# Which share of Ru replaced by Ni gives AlRu (CsCl type) the wanted mean nearest-neighbour distance

This entry tracks a search over share of Ru replaced by Ni for AlRu (CsCl type). The target is a mean nearest-neighbour distance of 2.556 Å within 0.005 Å, and each run uses PBEsol in the unnamed code. We can run at 0, 25, 50, 75 and 100 %, with nothing in between.

The search starts at 50 %, which gives 2.530 Å. That is too low, and one run does not show which way to move, so a second run goes at 75 %. It gives 2.507 Å. The target should fall at about 22 %, going by a straight line through the last two runs. 25 % is the nearest available choice and gives 2.555 Å. This meets the tolerance. Search finished.